We looked for a crystal among 12 crystals that contain oxygen whose density is 6.86 g/cm³, with a tolerance of 0.20 g/cm³. Each candidate was calculated in turn with PBE+rVV10L in VASP.

We already have the mean atomic mass for all candidates. It is given in the following table.

| candidate | structure | mean atomic mass (u) |
|---|---|---|
| Sr2TiSnO6 | P4/mmm | 44 |
| ZnSiO3 | R-3 | 28 |
| LiNbO3 | R-3c | 30 |
| HgO | P3_121 | 108 |
| SnO | P4/nmm | 67 |
| TiO2 | fluorite | 27 |
| ZrHfO4 | P-4m2 | 56 |
| La2LuInO6 | R3 | 66 |
| PtTeO | P3m1 | 113 |
| LiBiO3 | R-3c | 53 |
| Ba3Hf2PbO9 | P4/mmm | 75 |
| Si3GeO8 | C2/m | 24 |

Earlier results for crystals that contain oxygen show that those with a higher mean atomic mass mostly have a higher density. We used this to guide which candidate to try.

1. The first candidate is HgO, and its density comes out as 10.52 g/cm³.
2. Since this is too high, the next candidate should have a lower mean atomic mass. We chose ZrHfO4 (56 u) and got 8.21 g/cm³.
3. The linear estimate from the last two results is a mean atomic mass of about 26 u. We chose TiO2, the nearest of those left at 27 u, and got 4.73 g/cm³.
4. Drawing a straight line through the two latest results, we expect the target near a mean atomic mass of 45 u. The closest remaining candidate is Sr2TiSnO6 at 44 u, which gives 5.60 g/cm³.
5. This is lower than we want, so we went to LiBiO3, whose mean atomic mass of 53 u is higher. We get 7.08 g/cm³.

So the search stops here. To reach the target of 6.86 g/cm³, the mean atomic mass would need to lie between 44 u and 53 u, judging from our results and the rule behind the search. None of the untried candidates has a mean atomic mass in that window. The nearest result came from LiBiO3, at 7.08 g/cm³.